# Matching a set effective electron mass among crystals that contain germanium

Target: an effective electron mass of 0.23 mₑ, within 0.02 mₑ, among 11 crystals that contain germanium. Candidates are run one by one with rev-vdW-DF2 in CP2K. All crystal structures had first been relaxed with PBEsol. The band gap of each candidate, known from earlier calculations:

```
candidate	band gap (eV)
GeSn5N8 (Pm)	0.430
Si5GeN8 (Pm)	4.154
Si2GeO6 (C2)	4.721
MgGeN2 (R-3m)	2.355
Mg2GeO4 (spinel)	3.377
Si3GeO8 (R-3)	2.793
HfGeO4 (I4_1/a)	4.261
Si3GeO8 (Cmmm)	3.844
ZrSi4GeN8 (Pm)	2.516
In2Ge2O7 (C2/m)	1.959
Si2GeN4 (P2_1/m)	3.661
```

Among crystals that contain germanium, a larger band gap has mostly gone with a larger effective electron mass in earlier results, and the choice follows this.

Calculated first, Si3GeO8 (Cmmm) has an effective electron mass of 0.41 mₑ. Above the target. A smaller band gap is tried with Si3GeO8 (R-3) (2.793 eV), which gives 0.37 mₑ. The result exceeds the target, so the search moves to a smaller band gap: MgGeN2 (2.355 eV) yields 0.39 mₑ. This runs against the rule of thumb: MgGeN2 lands further from the target. Band gap is not the only factor. Since the value is too high, we choose In2Ge2O7, with a smaller band gap of 1.959 eV. The calculation gives 0.23 mₑ. This is the crystal the search was for, and no further candidate is checked.